We determine the share of C replaced by P at which TaC (rock salt) attains a lattice parameter a of 4.489 Å to within 0.030 Å, using PET-OMat-S in UPET. No setting other than 0, 25, 50, 75 and 100 % can be sampled.

The first run, at 25 %, gives 4.649 Å. The value is too high. To learn which way to move, a second run at 75 % is made, giving 4.936 Å. Since the value moved away from the target, the search turns to 0 %, which returns 4.478 Å. The result is close enough to the target of 4.489 Å, so no further runs are needed. By interpolation, the setting for exactly 4.489 Å is about 1.6 %.